The question addressed here is the biaxial strain in its plane needed for the band gap of Hf2TiS6 (single layer) to reach 0.486 eV within 0.007 eV. It is answered by PBEsol calculations run in Quantum ESPRESSO. Calculations are available only at -0.5, 0, +0.5 and +1 %.

The search starts at 0 %, where the result is 0.532 eV.
A value above the target after one run leaves the direction open, so the next run is placed at −0.5 %. The result is 0.483 eV.
This lies within the tolerance, and the search ends after two runs.
The runs, interpolated, suggest that exactly 0.486 eV corresponds to about −0.469 %.